Runs with PBE in Quantum ESPRESSO are used to find a crystal with a volume per atom of 10.971 Å³, within 0.700 Å³. There are 15 crystals of space group P3m1 to choose from, and they are calculated one at a time.

The table below lists the known mean atomic mass of each candidate.

```
candidate    mean atomic mass (u)
KNa2Nb3S9                   43.49
Ti2Mo2CN3                   42.71
Zr2VCN2                     45.57
ZrHfGeO6                    48.70
Si2Ge3Sn                    65.46
InAgAuPd                   131.52
Na2Li2Se3O                  39.10
Al2GaSbP2                   51.23
Ga2CO                       41.86
AuSbTeSe                   131.33
Zn3Cd3Se2S4                 68.30
InSbSe2                     98.63
Cu2AgRh                     84.47
TaGaC2                      68.67
TaGe2Sn                    111.23
```

Within crystals of space group P3m1, the volume per atom is mostly larger where the mean atomic mass is higher. This rule from earlier results directs the search.

1. Candidate 1 is TaGe2Sn, with a volume per atom of 27.865 Å³.
2. Too high a value calls for a lower mean atomic mass. The next candidate is Zr2VCN2, at 45.57 u. The result is 11.220 Å³.

This value is close enough to the target. No further crystal is checked.